This search goes through 15 crystals that contain tungsten looking for a density of 5.211 g/cm³ (tolerance 0.400 g/cm³). Each candidate is calculated on its own, using r2SCAN in GPAW. We already have the mean atomic mass for all candidates, listed here:

```
candidate   structure  mean atomic mass (u)
Co4WMo          P-6m2                  85.9
TaCo3Ru3W        P4mm                 105.6
WAs          wurtzite                 129.4
TiW              R-3m                 115.9
TaNb2Al2W3         C2                 121.5
NbWC           P4/nmm                  96.3
IrWO4          I4_1md                  73.3
TiTaW5Mo          R3m                 155.5
TaWC2            Pmm2                  97.2
HfWO5          Pmc2_1                  63.2
WSiGe2          P-4m2                  89.3
Tl2WCl6         Fm-3m                  89.5
TiAl6W         P4/mmm                  49.2
W3Mo5N8         P-3m1                  71.5
WMoSb2P2           Cm                  97.5
```

Among crystals that contain tungsten, a higher mean atomic mass mostly goes with a higher density in earlier results. We use that to guide the choice.

1. We started with IrWO4. Its density comes out at 11.044 g/cm³.
2. The last result is above the target, so the search moves to a lower mean atomic mass. TiAl6W, with 49.2 u, gives 5.386 g/cm³.

This is the crystal we were looking for, found after two runs.